Tuning the basal-plane Drude plasma energy of TiH2 (I4/mmm) through the pressure

The question was at which pressure the basal-plane Drude plasma energy of TiH2 (I4/mmm) reached 3.15 eV, within 0.01 eV. We answered it with PBEsol calculations in the unnamed code. Runs were possible only at 0, 2.5, 5 and 7.5 GPa.

A first run at 0 GPa came out at 3.12 eV. The first run sat at the edge of the available settings, and its value came out too low. That left one side to search. 5 GPa came next and gave 3.22 eV. The linear estimate from the last two runs was about 1.5 GPa. The nearest setting we could use was 2.5 GPa. There the value was 3.15 eV. The result was close enough to the target of 3.15 eV. The search ended after three runs.